Finding the pressure that gives ZrHfO4 (P-4m2) a chosen lattice parameter c

Here the pressure serves as the setting to be tuned. The goal is a lattice parameter c of 5.23 Å for ZrHfO4 (P-4m2), within 0.01 Å, as calculated with PBE in Quantum ESPRESSO. The search is restricted to 0, 2, 4 and 6 GPa, since runs are possible at these settings alone.

Starting at 0 GPa, the calculation returns 5.26 Å. The last result was too high. The correction follows from the fact that pressure usually shortens the lattice parameters. The next run was made at 4 GPa. This gave 5.20 Å. The last two runs suggest, by a linear estimate, a setting of about 2.0 GPa. The closest available one is 2 GPa. It gives 5.23 Å. With this result, the target of 5.23 Å is met within the tolerance. The search is complete.